Which of 14 crystals that contain lead has a longitudinal speed of sound of 6.0 km/s, within 0.1 km/s? We calculate longitudinal speed of sound for one candidate at a time, at the MACE-MPA-0 level with MACE. For every candidate, mean atomic mass is known in advance:

<table>
<tr><th>candidate</th><th>structure</th><th>mean atomic mass (u)</th></tr>
<tr><td>Li6PbO5</td><td>I4mm</td><td>27.4</td></tr>
<tr><td>V4Ni4Si3Pb</td><td>P-43m</td><td>60.8</td></tr>
<tr><td>Hf6GaPb</td><td>Pm-3</td><td>168.5</td></tr>
<tr><td>Ti2SnPb3O9</td><td>Cm</td><td>65.3</td></tr>
<tr><td>Mn2CdFe4Pb</td><td>R-3m</td><td>81.6</td></tr>
<tr><td>GePb6C5</td><td>P31m</td><td>114.7</td></tr>
<tr><td>In3Ru2Pb</td><td>Pmna</td><td>125.6</td></tr>
<tr><td>La4Sn2Pb</td><td>I-42d</td><td>142.9</td></tr>
<tr><td>RhPb</td><td>P6/mmm</td><td>155.1</td></tr>
<tr><td>GePb3C2</td><td>Imm2</td><td>119.7</td></tr>
<tr><td>CaRu2PbO6</td><td>P4/mmm</td><td>54.5</td></tr>
<tr><td>Sc2ZrPbO6</td><td>Pmn2_1</td><td>48.4</td></tr>
<tr><td>Sr2HfPbO6</td><td>P4/m</td><td>65.7</td></tr>
<tr><td>SiGePb2O8</td><td>Cmm2</td><td>53.6</td></tr>
</table>

Among crystals that contain lead, a higher mean atomic mass has mostly gone with a lower longitudinal speed of sound in earlier results. The choice of candidates follows this trend.

First in line is CaRu2PbO6, with a longitudinal speed of sound of 5.6 km/s. Since the value is too low, Sc2ZrPbO6 is tried next, having a lower mean atomic mass of 48.4 u. It yields 6.1 km/s. Matching the target of 6.0 km/s, this crystal is the one sought, found after two runs.